At which shear strain between [001] and [110] does the maximum zone-centre phonon frequency without LO shift of LaAlO3 (cubic perovskite) reach 659.96 cm⁻¹, within 0.60 cm⁻¹? PBE calculations in GPAW are used to find out. Runs are available only at 0, +1.12, +2.25 and +3.38 %.

The first run, at 0 %, gives 648.12 cm⁻¹. With the first run at an end of the range and its result too low, the remaining candidates lie on one side. +1.12 % is run next and gives 652.05 cm⁻¹. A straight line through the last two runs reaches the target at about +3.4 %. The nearest available setting, +3.38 %, gives 659.88 cm⁻¹. This meets the target of 659.96 cm⁻¹ within the allowed deviation. No further runs are needed.